The density of MgZn3S4 (Pm-3m) is to reach 4.512 g/cm³, within 0.020 g/cm³, by choice of the pressure. Runs use SevenNet-0 in SevenNet 0.13.0. Runs are possible only at the following settings: 0, 2.5, 5, 7.5 and 10 GPa.

Starting at 0 GPa gives 4.252 g/cm³. The value so far is too low. Since pressure raises the density, the next run uses 2.5 GPa, which gives 4.382 g/cm³. A straight line through the last two runs reaches the target at about 5.0 GPa. The nearest available setting, 5 GPa, gives 4.499 g/cm³. This is within the tolerance. The search is complete after three runs.